Which of 14 crystals of space group I4_1/a reaches a Debye temperature of 419.22 K, within 20.00 K? We answer by computing candidates in turn with PET-OMAD-S in UPET.

We list the candidates together with their known mean atomic masses.

```
candidate  mean atomic mass (u)
ZrHfO4                       56
SrWS4                        67
BiAsO4                       58
SrMoS4                       52
SrWSe4                       98
BaWO4                        64
CaMoSe4                      75
HfSiO4                       45
SrMoO4                       41
ZrSiO4                       31
CaMoO4                       33
SnSiO4                       35
InAsO4                       42
NaReO4                       46
```

Earlier results for crystals of space group I4_1/a show that a higher mean atomic mass mostly goes with a lower Debye temperature. This trend guides the choice of candidates.

SrWSe4 is calculated first. The result is 140.29 K.

The result undershoots. A lower mean atomic mass should help, so we take SrWS4 (67 u). It returns 196.48 K.

This falls short of the target. The next candidate has a lower mean atomic mass. We choose InAsO4, with 42 u, which yields 422.54 K.

The search is complete after three runs, as this crystal meets the target within the tolerance.